**Finding the share of Si replaced by Ge at which SiO2 (P4_2/mnm) attains a target refractive index**

I searched for the share of Si replaced by Ge at which the calculated refractive index of SiO2 (P4_2/mnm) equals 2.002 within 0.010. All runs used LDA in VASP. Only a fixed set of settings could be run, namely 0, 25, 50, 75 and 100 %.

My first calculation was made at 25 % and gave 1.899.
The value was too low. Since one run alone does not indicate the direction, a second run followed at 50 %, giving 1.949.
A straight line through the last two runs reaches the target at about 76 %. The nearest available setting is 75 %, and it gave 2.006.
With this value inside the tolerance, I ended the search, having made three runs.